Which of 13 crystals of four elements has a Young's modulus of 52.00 GPa, within 10.00 GPa? To find out, the Young's modulus is calculated with PBEsol in VASP 6.6.1 for one candidate at a time. The table that follows lists the mean nearest-neighbour distance of each candidate, taken from earlier calculations.

\begin{tabular}{lrr}
\hline
candidate & structure & mean nearest-neighbour distance (Å) \\
\hline
ZrHfTi2N4 & Pmm2 & 2.17 \\
Na4SiGeO6 & Cm & 1.88 \\
Hf2CoAuSn2 & R3m & 2.59 \\
K4Mg4SbAs3 & I4mm & 2.98 \\
Al2Ga2InP5 & I-4m2 & 2.38 \\
AlIn5As2P4 & Pmm2 & 2.50 \\
Sr2AlBiO6 & P4/mmm & 2.11 \\
ZrSiCN & P4/mmm & 2.16 \\
BaLiTeF & P4/nmm & 2.70 \\
Al3GaSb3P & Pm & 2.52 \\
Cu2ZnSnS4 & I-42m & 2.30 \\
TiW2CN2 & P-6m2 & 2.16 \\
Mg3ZnSeS3 & Pm-3m & 2.61 \\
\hline
\end{tabular}

Among crystals of four elements, a larger mean nearest-neighbour distance has mostly gone together with a lower Young's modulus in earlier results, and the search makes use of this.

For Sr2AlBiO6, the first candidate, the calculation gives 227.00 GPa. Being too high, the value points to a larger mean nearest-neighbour distance. Accordingly, Al2Ga2InP5 (2.38 Å) is calculated next, giving 113.74 GPa. According to a straight line through the two most recent results, the target corresponds to a mean nearest-neighbour distance of about 2.53 Å. Of the crystals not yet calculated, Al3GaSb3P, with 2.52 Å, lies nearest, and it gives 80.26 GPa. The linear estimate from the last two results is a mean nearest-neighbour distance of about 2.64 Å. Closest to this among those left is Mg3ZnSeS3 at 2.61 Å, giving 124.78 GPa. Here the rule of thumb fails, as the value for Mg3ZnSeS3 has moved away from the target. Other factors besides the mean nearest-neighbour distance must play a part, and further candidates are needed. With the last value too high, BaLiTeF is taken next, as its mean nearest-neighbour distance (2.70 Å) is larger. The calculation yields 56.73 GPa. This crystal is the one sought, and the search ends after five runs.